## Which of the crystals of space group R-3m has the wanted Young's modulus

Aim: among 11 crystals of space group R-3m, find one with a Young's modulus of 188 GPa, within 10 GPa. Candidates are calculated one by one with PET-OMat-S in UPET 0.3.1.

Each candidate's mean nearest-neighbour distance, taken from earlier calculations:

| candidate | mean nearest-neighbour distance (Å) |
|---|---|
| ZrMoN2 | 2.2215 |
| ScAlN2 | 2.1262 |
| Zn3In2 | 2.7334 |
| EuPbTe2 | 3.2934 |
| Nb2Cu3Ag | 2.6439 |
| ScTlTe2 | 3.0890 |
| Al2Cu5Ag | 2.5122 |
| Co2Ni4Pd | 2.4731 |
| Ta5W2C7 | 2.2092 |
| Cd4SnSe3S2 | 2.8315 |
| MnNi2Pt | 2.5219 |

For crystals of space group R-3m, earlier results suggest that the Young's modulus is mostly lower where the mean nearest-neighbour distance is larger, so the choice follows the mean nearest-neighbour distance.

1. First candidate: ZrMoN2, with a Young's modulus of 205 GPa.
2. To come down, the next choice is Co2Ni4Pd, whose mean nearest-neighbour distance of 2.4731 Å is larger. It gives 231 GPa.
3. Co2Ni4Pd breaks the rule of thumb and moves away from the target. Since mean nearest-neighbour distance is not all that counts, the search goes on. To come down, the next choice is Nb2Cu3Ag, whose mean nearest-neighbour distance of 2.6439 Å is larger. It gives 141 GPa.
4. A straight line through the two latest results reaches the target at a mean nearest-neighbour distance of about 2.5547 Å. Next is MnNi2Pt, the closest left at 2.5219 Å, giving 183 GPa.

With this result the search has found its crystal, after four runs.